Among 12 crystals of two elements, a crystal with a band gap of 7.1 eV (tolerance 0.3 eV) is sought. Candidates are calculated one after the other with HSE06@PBE using GPAW. Structural relaxation was carried out in advance with PBE+D3(BJ). The mean atomic mass of each candidate is already known and is listed below.

| candidate | structure | mean atomic mass (u) |
|---|---|---|
| PF5 | I4/m | 20.99 |
| ZrF4 | Ccce | 33.44 |
| SnF4 | I4/mmm | 38.94 |
| PtO2 | CdI2 type | 75.69 |
| AlBr3 | C2/m | 66.67 |
| PtS2 | P6_3mc | 86.40 |
| BiBr3 | C2/m | 112.17 |
| HfSe2 | P6_3mc | 112.14 |
| NbF5 | I4/m | 31.32 |
| HgSe | P3_221 | 139.78 |
| H2O | P4_2nm | 6.00 |
| BiI3 | P-3 | 147.42 |

Earlier results for crystals of two elements show that a higher mean atomic mass mostly goes with a smaller band gap. This is used to guide the choice of candidates. The search is begun with SnF4, for which 5.4 eV is obtained. Since the result is too low, a lower mean atomic mass is required. The candidate H2O (6.00 u) gives 7.3 eV. The crystal looked for is thus identified, its result matching the target of 7.1 eV.